Which of 12 crystals of space group Imm2 has a maximum zone-centre phonon frequency without LO shift of 425 cm⁻¹, within 20 cm⁻¹? We calculate the maximum zone-centre phonon frequency without LO shift one candidate at a time with PBE in the unnamed code.

We start from the mean nearest-neighbour distance of each candidate, which earlier calculations provide. These values appear in the table below.

| candidate | mean nearest-neighbour distance (Å) |
|---|---|
| LuGaO3 | 2.019 |
| InAsTeS2 | 2.489 |
| TaVN2 | 2.126 |
| GeSb2Te3Se | 2.798 |
| AlIn2As2P | 2.544 |
| La2Al2InSb | 2.891 |
| YTiAl2O6 | 1.934 |
| YScInN3 | 2.308 |
| In5AsP4 | 2.589 |
| GaIn2N3 | 2.043 |
| Si4Ge4SnC | 2.326 |
| Al2GaAs2P | 2.418 |

We choose candidates using a trend from earlier results for crystals of space group Imm2: where the mean nearest-neighbour distance is larger, the maximum zone-centre phonon frequency without LO shift is mostly lower.

Our first calculation, for YScInN3, yields 516 cm⁻¹.

Too high, so we pick InAsTeS2, with a larger mean nearest-neighbour distance of 2.489 Å, and get 320 cm⁻¹.

A straight line through the last two results puts the target at a mean nearest-neighbour distance of about 2.392 Å. Of the crystals left, Al2GaAs2P comes nearest, with 2.418 Å. It gives 414 cm⁻¹.

This crystal matches the target of 425 cm⁻¹, and the search ends.